# Adjusting the volume per atom of PdTe2 (CdI2 type) by biaxial strain in the (0001) plane

At which biaxial strain in the (0001) plane does PdTe2 (CdI2 type) have a volume per atom of 24.20 Å³, within 0.03 Å³? Calculations with PBEsol in GPAW 26.7.0 provide the answer. We cannot choose the setting freely, because runs are possible only at 0, +1.2, +2.4 and +3.6 %.

The first run, at 0 %, gives 23.74 Å³. Our current result is too low. We know from physics that stretching a crystal usually gives it more volume. This points to +2.4 % as the next setting, and the calculation gives 24.18 Å³. This is within the tolerance of the target, so the search ends here.